Crystals of space group R3 that contain oxygen: looking for a given band gap

We are looking for a crystal among 11 crystals of space group R3 that contain oxygen whose band gap is 2.5 eV, give or take 0.1 eV. Each candidate is calculated separately with AM05 in VASP 6.6.1. Before running these calculations, we relaxed all structures with r2SCAN. Before starting, here is the mean atomic mass of every candidate, taken as known.

```
candidate,mean atomic mass (u)
AlRu2BiO6,53
Sc2AlBiO6,42
AlFe2BiO6,44
Sc2GaInO6,37
TiZn2SnO6,39
Zn2SiSnO6,37
Cd2SiSnO6,47
Na2TaNbO6,42
Ti2AlCuO6,28
Mg2SiSnO6,29
MgTiZnSnO6,35
```

Within crystals of space group R3 that contain oxygen, earlier results link the two properties. Crystals with a higher mean atomic mass mostly have a smaller band gap, and we pick the next candidate with this in mind.

The first candidate is Mg2SiSnO6, and its band gap comes out as 3.7 eV.

That is too high, so we move to a crystal with a higher mean atomic mass: Sc2GaInO6, at 37 u. It gives 3.3 eV.

A straight line through the last two results puts the target at a mean atomic mass of about 53 u. Among the remaining candidates, AlRu2BiO6 comes nearest (53 u), and it gives 0.0 eV.

To bring the result up, we choose Sc2AlBiO6, whose mean atomic mass of 42 u is lower. Its result is 2.6 eV.

This is the one we were looking for, found after four runs.